For CrN (I4/mmm), we searched for the pressure at which the lattice parameter c equals 4.0239 Å to within 0.0040 Å, using PBEsol as implemented in VASP. Only the settings 0, 2.5, 5 and 10 GPa are accessible in these calculations.

The search begins at 10 GPa, with a result of 4.0136 Å. At this point the value is too low. It is known that pressure usually shortens the lattice parameters. Following this, we chose 2.5 GPa, which gives 4.0469 Å. The target therefore lies between the results at 2.5 GPa and 10 GPa, so the next run is at 5 GPa, between the two. It gives 4.0353 Å. The target of 4.0239 Å lies between the results for the neighbouring settings 5 GPa and 10 GPa, but neither result is within the tolerance. The closest is 10 GPa, with 4.0136 Å. A straight line between the two results reaches the target at about 7.6 GPa.